Biaxial strain in the (100) plane required for a target mean nearest-neighbour distance in Ti2Nb2CN3 (Pmmm)

For Ti2Nb2CN3 (Pmmm), the biaxial strain in the (100) plane giving a mean nearest-neighbour distance of 2.161 Å, within 0.001 Å, is located through PBEsol calculations in GPAW. Runs are possible only at -1, 0, +1 and +2 %.

The first run, at 0 %, gives 2.147 Å. The current value is too low, and stretching a crystal usually moves its atoms apart. The search therefore moves to +2 %. The result there is 2.162 Å. At +2 %, with 2.162 Å, the target of 2.161 Å is met. The search took two runs.